NaLiNb2Se6 (R32): pressure needed for a given density

Goal: find the pressure at which the density of NaLiNb2Se6 (R32) reaches 4.869 g/cm³, within 0.030 g/cm³. Calculated with MACE-MPA-0 in MACE 0.3.16. We can compute at 0, 1.5, 3 and 6 GPa and at no other settings.

Initial setting 0 GPa. Got 4.726 g/cm³. 3 GPa is next, because pressure raises the density and the value so far is too low. It gives 4.996 g/cm³.

A line through the last two points hits the target near 1.6 GPa. Closest option is 1.5 GPa. Got 4.864 g/cm³. This is within the tolerance of the target. The search ends.

Table of runs, in order:

| pressure (GPa) | density (g/cm³) |
|---|---|
| 0 | 4.726 |
| 3 | 4.996 |
| 1.5 | 4.864 |